The task is to find, among 17 crystals that contain selenium, one with a band gap of 2.95 eV, within 0.10 eV. Candidates are calculated one after another with HSE06 in the unnamed plane-wave code. The atomic positions and cell shapes had already been relaxed with r2SCAN, not with the method used for these calculations. For all candidates, the mean atomic mass is known in advance:

```
candidate        structure  mean atomic mass (u)
CuAgHgSnSe4            I-4                 100.8
IrSnSe              P2_1/c                 130.0
KNaSe         half-Heusler                  47.0
Na3TaSe3S              R3m                  64.9
TiZnCu2Se2S2            C2                  57.8
InCuSeS                 Cc                  72.3
PbSe2               I4/mcm                 121.7
Hg2Pb2Te3Se           Fmm2                 159.7
CdCu2SiTe3Se            Cm                  91.2
Cd2Hg2Te3Se           P3m1                 136.0
Zn6Te3Se2S            P3m1                  80.4
LaScSe3               Pnma                  84.2
Mg2AlAgSe4           I-42m                  62.4
ZnCdSe2               P3m1                  83.9
CaSe           zinc blende                  59.5
Mg4Te3Se             Pm-3m                  69.9
CdPb2TeSe2            Immm                 135.4
```

Among crystals that contain selenium, a higher mean atomic mass has mostly gone with a smaller band gap in earlier results. This guides which candidate to try next.

PbSe2 is the first candidate. Its result is 0.21 eV. The result is too low. Going to a lower mean atomic mass leads us to TiZnCu2Se2S2 (mean atomic mass 57.8 u), with a result of 1.49 eV. The value is too low. KNaSe, whose mean atomic mass is lower at 47.0 u, comes next and gives 2.95 eV. This crystal meets the target within the tolerance, and no further candidates need to be checked.